Pressure as a control on the density of BP (zinc blende)

The task: find the pressure at which BP (zinc blende) has a density of 3.19 g/cm³, within 0.02 g/cm³. We calculate with GFN1-xTB in tblite. Here the calculation accepts only a few settings, namely 0, 5, 10 and 20 GPa.

Our first setting is 5 GPa. It gives 2.98 g/cm³. The last value is too low, and pressure raises the density. So we step to 20 GPa, where the calculation returns 3.20 g/cm³. This is within the tolerance, so the search stops here.